The target is an elastic constant C13 of 15.8 GPa, with a tolerance of 0.6 GPa, and the candidates are 13 crystals of space group P3m1 that contain sulfur. Their elastic constant C13 is calculated one by one with PBE+D3(BJ) in VASP.

The formation energy of each candidate, known from earlier calculations, is listed in the table below.

| candidate | formation energy (eV/atom) |
|---|---|
| HfPtSe3S | -0.9300 |
| Ga4Te3S | -0.3599 |
| ZrHfSn2S8 | -1.1004 |
| Hf2Se3S | -1.4261 |
| TiPtSe3S | -0.7839 |
| GaIn3S4 | -0.5972 |
| ZrHfSe3S | -1.4209 |
| HfSn3Se6S2 | -0.6624 |
| Ge2Se3S | -0.1869 |
| Zr3SeS5 | -1.6076 |
| Al4TeSe2S | -0.5861 |
| Al2SeS | -0.7767 |
| BeCdSeS | -0.5763 |

Earlier results for crystals of space group P3m1 that contain sulfur indicate that a higher formation energy mostly goes together with a higher elastic constant C13. The choice of candidates was based on this.

The first calculation is made for Hf2Se3S and gives 9.0 GPa. As this is below the target, the next candidate is ZrHfSn2S8, whose formation energy of -1.1004 eV/atom is higher. Its calculation yields 10.4 GPa. Since the result lies below the target, the next candidate should have a higher formation energy. This is TiPtSe3S, with -0.7839 eV/atom, and its calculation gives 24.8 GPa. A linear estimate from the two most recent results places the target near a formation energy of -0.9817 eV/atom. Among the crystals left, HfPtSe3S, with -0.9300 eV/atom, is closest and yields 16.2 GPa. This crystal therefore meets the target of 15.8 GPa, and no further candidates need to be examined.